My goal was a mean nearest-neighbour distance of 2.067 Å for Co4AsC2Cl (P-6m2), within 0.002 Å, by adjusting the pressure. I did the calculations in SIESTA 5.4.2 at the PBEsol level. The settings available to me are 0, 2, 4 and 8 GPa, and nothing in between.

I started at 0 GPa and got 2.089 Å. The value so far was too high. Since pressure usually brings the atoms closer together, I knew which side to go to, and the next run at 2 GPa gave 2.082 Å. A straight line through the last two runs reaches the target at about 6.3 GPa. The nearest setting I could use was 8 GPa, and it gave 2.063 Å. The results at 2 GPa and 8 GPa enclose the target, and a run at 4 GPa between them gave 2.075 Å. I ended without a setting that works. 4 GPa and 8 GPa are adjacent settings whose results bracket 2.067 Å, yet both miss the tolerance. 8 GPa comes closest at 2.063 Å, and interpolating linearly puts the target near 6.7 GPa.